Finding the biaxial strain in the (0001) plane that gives PtO2 (CdI2 type) a chosen minimum optical phonon frequency

At which biaxial strain in the (0001) plane does the minimum optical phonon frequency of PtO2 (CdI2 type) come to 487 cm⁻¹, within 1 cm⁻¹? We answer this with PET-MAD-S 1.6+D3(BJ) calculations in UPET 0.3.1. We can run the calculation at 0, +1.2, +2.4 and +3.6 %, and at no other setting.

We start at +1.2 %. The result is 491 cm⁻¹.
Too high. A single run cannot show the direction. The next run is at 0 %. It yields 497 cm⁻¹.
Draw a straight line through the last two points. It meets the target near +2.0 %. At +2.4 %, the closest setting, we get 487 cm⁻¹.
The result is close enough to 487 cm⁻¹. No further run is needed.

All runs from the steps above are collected below in the order in which they were made.

| strain (%) | min. optical phonon at Γ (cm⁻¹) |
|---|---|
| 1.2 | 491 |
| 0 | 497 |
| 2.4 | 487 |